This exercise looks for a mean nearest-neighbour distance of 2.6060 Å, within 0.0300 Å, among 14 crystals of space group Cm. Candidates are run one after the other with r2SCAN in GPAW. The following table gives the known mean atomic mass for each candidate.

| candidate | mean atomic mass (u) |
|---|---|
| Ga5InAs3P3 | 65 |
| AlGaIn2Sb2As2 | 90 |
| Al2GaInSb4 | 91 |
| ScAl2B5P8 | 25 |
| Bi2Sb2Te4SeS | 128 |
| Mg2ZnCdSeS3 | 50 |
| Cd4TeSe2S | 96 |
| Si2GeSn | 62 |
| ScAl2B5N8 | 17 |
| ScAl2B5As8 | 47 |
| Cd2TeS | 96 |
| In6Sb5As | 114 |
| Zn2TeS | 73 |
| Al5Ni2Cu2Rh | 48 |

Earlier results for crystals of space group Cm suggest a rule. Those with a higher mean atomic mass mostly show a larger mean nearest-neighbour distance, and this steers the choice.

The first candidate is ScAl2B5P8. Its mean nearest-neighbour distance comes out as 2.0787 Å. This is too low, so the next candidate has a higher mean atomic mass: AlGaIn2Sb2As2, with 90 u. It gives 2.5624 Å. The value is too low. Cd4TeSe2S, with a higher mean atomic mass of 96 u, comes next and gives 2.6233 Å. This crystal meets the target of 2.6060 Å, and the search stops here.